Finding the strain along [001] under uniaxial stress that gives MgZnO2 (Pmmn) a wanted density

The task: find the strain along [001] under uniaxial stress at which MgZnO2 (Pmmn) has a density of 5.37 g/cm³, to within 0.01 g/cm³. Each run is a rigid-ion Morse calculation in LAMMPS. Keep in mind that runs can be done at 0, +1.2, +2.4 and +3.6 % and nowhere in between.

The search begins at 0 %, which gives 5.44 g/cm³.

The value is too high. Since stretching a crystal usually lowers its density, the next setting to try is +2.4 %, which gives 5.37 g/cm³. This is within the tolerance, so the search stops here.